### Locating a crystal with a chosen band gap among crystals that contain sulfur

The question is which of 12 crystals that contain sulfur has a band gap of 2.592 eV, within 0.100 eV. We calculate the band gap for one candidate at a time, with HSE06 in VASP. Before these calculations, all structures were relaxed with r2SCAN.

The table below lists the mean atomic mass of each candidate, which is already known.

| candidate | structure | mean atomic mass (u) |
|---|---|---|
| MgZn3SeS3 | P3m1 | 49 |
| GaCd2AgSeS3 | Cm | 72 |
| GaCuHg2Se3S | P1 | 100 |
| Sr2NiSO6 | I4/m | 36 |
| TlCuSeS | P-4 | 95 |
| AlHgSbS | R3m | 95 |
| In2SeS2 | Imm2 | 75 |
| Zn2CdSeS2 | I-4m2 | 64 |
| Zn3TeS2 | I-4m2 | 65 |
| AlAgS2 | R-3m | 50 |
| GeBi2Te2S2 | Imm2 | 116 |
| Cd8Se5S3 | C2/m | 87 |

To guide the choice, we rely on a trend seen in earlier results for crystals that contain sulfur: where the mean atomic mass is higher, the band gap is mostly smaller. We start with Sr2NiSO6 and obtain a band gap of 2.761 eV. Since we are above the target, we move to a higher mean atomic mass. MgZn3SeS3, at 49 u, gives 2.815 eV. Contrary to the rule of thumb, MgZn3SeS3 took us further from the target. The mean atomic mass evidently does not decide everything, and the search goes on. We are above the target and go to a higher mean atomic mass: the calculation for AlAgS2, with a mean atomic mass of 50 u, yields 2.641 eV. Hence this crystal is the one we set out to find, and the search ends.